Matching a set band gap within crystals of space group R3 that contain oxygen

We look among 9 crystals of space group R3 that contain oxygen for one whose band gap is 3.660 eV, to within 0.200 eV. Each candidate is calculated separately with revPBE in SIESTA. Before these calculations, the structures had been relaxed with PBE.

The table lists the known mean atomic mass of each candidate.

```
candidate,mean atomic mass (u)
NaLiNb2O6,31.17
Al3InO6,29.18
Al3BiO6,38.59
ScAl3O6,22.19
NaLiTaNbO6,39.98
TiMn2BiO6,46.27
MnFeBi2O6,62.47
TiV2RuO6,34.68
MgZnSi2O6,24.18
```

Earlier results for crystals of space group R3 that contain oxygen show that those with a higher mean atomic mass mostly have a smaller band gap. That guides the choice here.

The first run, for NaLiNb2O6, gives 3.199 eV.

Since that is too low, we pick a crystal with a lower mean atomic mass, namely Al3InO6 at 29.18 u. It gives 3.577 eV.

That matches the target of 3.660 eV, so this crystal is the one, found after two runs.